Task: find the biaxial strain in the (001) plane at which the band gap of Na3ClO (Pm-3m) reaches 2.42 eV, within 0.01 eV. Calculations with PBE in Quantum ESPRESSO 7.5 answer this. The crystal structures were relaxed beforehand with LDA. At -2, -1, 0, +1 and +2 % a run is possible, and at no other setting.

At +1 %, the first result is 2.28 eV. Too low so far. With a single point the direction is unknown, so -1 % is tried next, giving 2.38 eV. The last two results, joined by a straight line, point to about -1.8 %. At -2 %, the closest setting, the value is 2.42 eV. Close enough to 2.42 eV. The search stops after three runs.